# Finding the biaxial strain in the (0001) plane that gives TiMo3CN3 (P3m1) a chosen volume per atom

This example asks at which biaxial strain in the (0001) plane the volume per atom of TiMo3CN3 (P3m1) equals 9.68 Å³, to within 0.02 Å³. We answer it by calculations in SIESTA 5.4.2 with vdW-DF-cx. Calculations are available only at the following settings: -1.6, -0.8, 0, +0.8 and +1.6 %.

We start at 0 % and obtain 9.93 Å³.

The value so far is too high. Since stretching a crystal usually gives it more volume, the next setting should lie on the side this indicates, so we try −1.6 %. It gives 9.69 Å³.

At −1.6 % we obtain 9.69 Å³, which meets the target. In total the search needed two runs.